Question: which of 17 crystals that contain tantalum has a density of 6.862 g/cm³, within 0.200 g/cm³? We calculate the density one candidate at a time, using PET-MAD-S 1.6 in UPET. Each candidate comes with a known mean atomic mass, shown here.

```
candidate	mean atomic mass (u)
Ta5VC6 (Pmmm)	85.6
TaNbB2 (P-6m2)	73.9
TaInO4 (Cmmm)	60.0
HfTa4C5 (C2/m)	96.2
Ta4Ge3C (P-43m)	119.2
TiTa2NbC4 (C2/m)	68.8
TaNbBi2 (Imm2)	173.0
TaMoC2 (P-6m2)	75.2
KTaO3 (cubic perovskite)	53.6
TaWC2 (Pmm2)	97.2
TaMo (CsCl type)	138.4
TaCu (R-3m)	122.2
TaNbC2 (R-3m)	74.5
HfTaN2 (R3m)	96.9
ZrTaNb2N4 (R3m)	64.3
Ta2GeSn (P-6m2)	138.3
Hf2TaNbC4 (P4/mmm)	84.9
```

Earlier results for crystals that contain tantalum show a trend. Those with a higher mean atomic mass mostly have a higher density. We use this to guide the choice. First up is TaNbC2, with a density of 11.023 g/cm³. This is too high. So we pick a crystal with a lower mean atomic mass: KTaO3, at 53.6 u. It gives 6.987 g/cm³. The result is close enough to the target. So this crystal is the one we wanted.